Finding the pressure that gives IrOsS4 (P2/m) a wanted lattice parameter a

Using rVV10 in the unnamed code, the lattice parameter a of IrOsS4 (P2/m) is calculated at several values of the pressure until it comes to 4.9419 Å, within 0.0040 Å. Only the following settings can be run: 0, 0.5, 1 and 1.5 GPa.

Run 1 is at 0 GPa. It gives 5.0235 Å. So far the result is too high. From physics we know that pressure usually shortens the lattice parameters. Following that, the next run is at 1 GPa, which gives 4.9696 Å. A straight line through the last two runs reaches the target at about 1.51 GPa. The nearest available setting is 1.5 GPa, which gives 4.9447 Å. Since this lies within the tolerance, the setting is accepted and the search ends.